Looking for a density of 6.974 g/cm³ within 0.300 g/cm³ among 12 crystals of two elements, calculating one candidate at a time with PBE in the unnamed plane-wave code. Here is the mean atomic mass for every candidate, known before the search:

| candidate | structure | mean atomic mass (u) |
|---|---|---|
| B7Se | Pm-3m | 19.33 |
| Be7Te | P-62m | 23.84 |
| Cs3In | I4/mmm | 128.39 |
| HfO2 | I4/mmm | 70.16 |
| Be5Te2 | P-3m1 | 42.89 |
| ZrH2 | fluorite | 31.08 |
| AgCl | R3m | 71.66 |
| LaSe | CsCl type | 108.94 |
| W5C | P-3m1 | 155.20 |
| Bi2Te5 | P-3m1 | 150.85 |
| Cs3N | P6/mmm | 103.18 |
| SbS2 | Cmcm | 61.96 |

In earlier results for crystals of two elements, those with a higher mean atomic mass mostly showed a higher density. So we lean on the mean atomic mass when choosing.

We started with W5C. Its density comes out at 17.612 g/cm³.

Too high, so we chose ZrH2, with a lower mean atomic mass of 31.08 u. It gives 5.578 g/cm³.

Going by a linear estimate, the target sits at a mean atomic mass of about 45.48 u. We ran Be5Te2 (42.89 u), the closest left, and got 4.013 g/cm³.

That went the wrong way for Be5Te2. Mean atomic mass clearly isn't the whole story, but the search goes on. To raise the result, I turned to AgCl, which has a higher mean atomic mass of 71.66 u. Its result is 5.372 g/cm³.

From a straight line through the last two results, we'd want a mean atomic mass near 105.57 u. Cs3N comes nearest (103.18 u) and gives 3.683 g/cm³.

The result for Cs3N goes against the guide, so there is more at play than mean atomic mass. We keep going. With the result below the target, we chose Bi2Te5, which had a higher mean atomic mass at 150.85 u, and got 7.052 g/cm³.

That matches 6.974 g/cm³ within the tolerance, so this is our crystal.